## On the biaxial strain in the (0001) plane at which LiNbS2 (P-6m2) attains a set mean nearest-neighbour distance

Target: a mean nearest-neighbour distance of 2.4913 Å for LiNbS2 (P-6m2), within 0.0004 Å, reached by adjusting the biaxial strain in the (0001) plane. Each run is a PBE calculation in CP2K. Runs are restricted to the settings -1.5, -1, -0.5 and 0 %.

At 0 %, the first result is 2.4946 Å. So far the result is too high. It is known that stretching a crystal usually moves its atoms apart. The next setting was therefore -0.5 %, which gave 2.4915 Å. The target is reached within the tolerance, and the search is stopped.